### The minimum direct gap of crystals of space group R3m: finding a match to a target

The task: find which of 12 crystals of space group R3m reaches a minimum direct gap of 4.4 eV, within 0.1 eV, calculating one candidate at a time with r2SCAN in VASP 6.6.1. Before these calculations, all structures had been relaxed with PBEsol. The candidates and their known mean atomic mass are as follows:

| candidate | mean atomic mass (u) |
|---|---|
| Ga4InAs5 | 77 |
| AlGaIn2As4 | 78 |
| Cd3PbS4 | 84 |
| Al2Ga2As3P | 56 |
| ScInCdO4 | 48 |
| Mg4SnTe4Se | 81 |
| AlGaSbP | 62 |
| Mg3AlInO6 | 28 |
| Al4GaP5 | 33 |
| ZnCdO2 | 52 |
| SiGe9 | 68 |
| YH3C3O6 | 17 |

Earlier results for crystals of space group R3m show that those with a higher mean atomic mass mostly have lower values of minimum direct gap. This guides the choice.

The first result, for SiGe9, is 0.6 eV.

Too low. Moving to a lower mean atomic mass, the next candidate is YH3C3O6 (17 u), which yields 4.4 eV.

The search therefore ends here with the crystal sought.